What strain along [110] under uniaxial stress gives ZrO2 (P4_2/nmc) the band gap we are after

You wanted to know what strain along [110] under uniaxial stress brings the band gap of ZrO2 (P4_2/nmc) to 5.55 eV, give or take 0.02 eV. I ran G0W0@LDA calculations in ABINIT to find out. For the geometries, I used structures that had been relaxed with PBEsol beforehand. The set-up only allows runs at 0, +1, +2 and +3 %, so I can't check any intermediate values.

At 0 %, the starting point, the result was 5.75 eV. The first run used a setting at one end of the range, and its result was too high. That leaves only the settings on one side, so I tried +2 % next, which gave 5.54 eV. That falls within the tolerance, so no further runs were needed. Interpolating between the runs, exactly 5.55 eV would be reached at about +1.90 %.